At what strain along [100] under uniaxial stress does the transverse strain of Co5NiIr2 (C2/m) come to 0.421 % (within 0.040 %)? To find out, we ran MACE-MPA-0 calculations in MACE. Only a fixed set of settings is available for runs, namely -1.6, -0.8, +0.8 and +1.6 %.

The first run, at −0.8 %, gives 0.215 %.

We know that a crystal that is stretched in one direction usually shrinks across it. With the current value too low, that points toward −1.6 %, which comes out at 0.442 %.

This is close enough to the target of 0.421 %, which ends the search after two runs.